**HfZn2SnO6 (R3): finding the biaxial strain in the (0001) plane for a given volume per atom**

Problem: at which biaxial strain in the (0001) plane does the volume per atom of HfZn2SnO6 (R3) reach 11.657 Å³, to within 0.020 Å³? This is answered by calculations with PBE in SIESTA. The runs are restricted to -2, -1, 0, +1 and +2 %, and no other settings are available.

The first run, at 0 %, gives 11.894 Å³. The current result is too high. Given that stretching a crystal usually gives it more volume, -2 % is the sensible next choice, and it yields 11.645 Å³. This is within the tolerance of the target, so the search ends here.